## Finding the biaxial strain in the (001) plane that gives LiF (rock salt) the wanted density

Using Quantum ESPRESSO 7.5 with PBEsol, I searched for the biaxial strain in the (001) plane at which the density of LiF (rock salt) comes to 2.72 g/cm³, within 0.01 g/cm³. Calculations were possible at -1.6, -0.8, 0, +0.8 and +1.6 %, and at no other settings.

At 0 % the result is 2.70 g/cm³. The value so far is too low. Since stretching a crystal usually lowers its density, the next run goes to −1.6 %, which gives 2.75 g/cm³. A linear estimate gives about −0.64 %. The closest available setting is −0.8 %, with 2.72 g/cm³. That is within the tolerance, so the search stops here.

The table below lists every run so far, oldest first.

| strain (%) | density (g/cm³) |
|---|---|
| 0 | 2.70 |
| −1.6 | 2.75 |
| −0.8 | 2.72 |